The question now is at which biaxial strain in the (0001) plane the volume per atom of ZrMoN2 (P-6m2) reaches 12.949 Å³, to within 0.020 Å³. I answer it with r2SCAN calculations in VASP. I can only run the calculation at -0.5, 0, +0.5 and +1 %, so I will restrict the search to these settings.

At 0 % I obtain 12.842 Å³. The value so far is too low. Since stretching a crystal usually gives it more volume, I move to +1 %, which gives 13.045 Å³. Drawing a straight line through the last two results, I expect the target near +0.53 %. I take the closest available setting, +0.5 %, and get 12.944 Å³. That meets the target 12.949 Å³ within the tolerance, and I stop.